### Density of GaIn3Sb2P2 (R3m) as a function of biaxial strain in the (0001) plane

The biaxial strain in the (0001) plane at which the density of GaIn3Sb2P2 (R3m) reaches 5.097 g/cm³, within 0.010 g/cm³, is sought by calculations with PBEsol in the unnamed code. Only the settings 0, +1.2, +2.4 and +3.6 % are available for runs.

The initial calculation is performed at +3.6 % and yields 5.013 g/cm³. The value obtained so far is too low. Since stretching a crystal usually lowers its density, +1.2 % was run next, and 5.186 g/cm³ was obtained.

From a straight line through the two most recent results, the target is expected near +2.4 %. At +2.4 %, the closest available setting, 5.098 g/cm³ is obtained. The tolerance is met, and the search is concluded after three runs.

A complete list of the runs, in the order in which they were carried out, is given below.

| strain (%) | density (g/cm³) |
|---|---|
| 3.6 | 5.013 |
| 1.2 | 5.186 |
| 2.4 | 5.098 |